At what biaxial strain in the (001) plane does the band gap of BN (zinc blende) reach 9.931 eV, within 0.010 eV? Calculations with GFN1-xTB in tblite answer this question. The available runs are limited to -4.5, -3, -1.5 and 0 %.

A first calculation at 0 % gives 9.757 eV.

The opening run sat at one end of the range of settings. Its value is too low. This leaves only the settings on one side. The search continues with -1.5 %, which yields 9.853 eV.

A linear estimate from the last two runs puts the target near -2.7 %. We run at -3 %, the closest available setting, and obtain 9.927 eV.

This lies within the tolerance. The search ends here.

All of these runs are collected in the following table. They appear in the order in which they were carried out.

```
strain (%)  band gap (eV)
0                   9.757
-1.5                9.853
-3                  9.927
```